Candidates from crystals with the zinc-blende structure with a prescribed lattice parameter a

The aim of this search is to identify, among 8 crystals with the zinc-blende structure, one whose lattice parameter a equals 4.7595 Å to within 0.0600 Å. Each candidate was calculated individually with Quantum ESPRESSO 7.5 at the PW91 level. Known values of mean atomic mass for the candidates are collected in the table below.

```
candidate  mean atomic mass (u)
GeTe                        100
HfC                          95
ZnSe                         72
SiC                          20
ZnO                          41
ZnTe                         96
ZnS                          49
CdS                          72
```

Earlier results for crystals with the zinc-blende structure show that those with a higher mean atomic mass mostly have a larger lattice parameter a, and this trend was used to guide the choice of candidates. Starting with CdS, the calculated lattice parameter a is 5.9291 Å. Since the result is too high, a candidate with a lower mean atomic mass was selected, namely ZnO (41 u), which gives 4.6181 Å. The last two results, connected by a straight line, point to a mean atomic mass of around 44 u. Of those remaining, ZnS lies nearest at 49 u and yields 5.4446 Å. Although the rule guiding the search, combined with the results of three runs, indicates that the desired crystal should have a mean atomic mass of between 41 u and 49 u, none of the candidates still to be tried lies in that range, and the search therefore ends here. The value closest to the target of 4.7595 Å was 4.6181 Å, for ZnO.